Calculations with SevenNet-l3i5, carried out in SevenNet, were used to determine the biaxial strain in the (0001) plane at which the volume per atom of Hf3N2 (R-3m) equals 14.117 Å³ within 0.030 Å³. Results exist for the settings -2, -1, 0, +1 and +2 % only. Intermediate settings were not computed.

The search begins at 0 %, where the result is 13.986 Å³.

As stretching a crystal usually gives it more volume, and the value obtained so far was too low, the search continued with +2 %. The result was 14.258 Å³.

A linear estimate from the last two results places the target near +1.0 %. The closest setting, +1 %, gives 14.122 Å³.

The search therefore ends, having required three runs in total.